Using MACE-MPA-0 in MACE 0.3.16, we search for the share of Si replaced by Sb at which the distance to the site's neighbours of CaSi (Cmcm) comes to 2.722 Å, allowing a deviation of 0.006 Å. The setting must come from the list 0, 6.25, 12.5 and 25 %, as these are the only values at which a run is possible.

We begin at 25 % and obtain 2.788 Å. An extreme setting starts the search, and its result exceeds the target. This leaves candidates on one side only. Among them, 6.25 % comes next and gives 2.710 Å. The runs at 6.25 % and 25 % lie on either side of the target, so 12.5 %, between them, comes next. It returns 2.724 Å. The value falls within the tolerance, which concludes the search. Interpolation places the setting for exactly 2.722 Å at about 11.61 %.

The table that follows records each of these runs, arranged in the order in which they took place.

```
share replaced (%)  mean distance to neighbours (Å)
25                                            2.788
6.25                                          2.710
12.5                                          2.724
```